Target: a Fermi velocity of 4.523 ×10⁵ m/s for CdSiAs2 (P3m1), within 0.030 ×10⁵ m/s, set by pressure. Runs use LDA in GPAW 26.7.0. The accessible settings are limited to 0, 1, 2 and 3 GPa.

Starting at 2 GPa gives 4.338 ×10⁵ m/s.

Too low. One run gives no direction, so a second is made at 3 GPa: 4.518 ×10⁵ m/s. This meets the target within the tolerance, and no further runs are needed.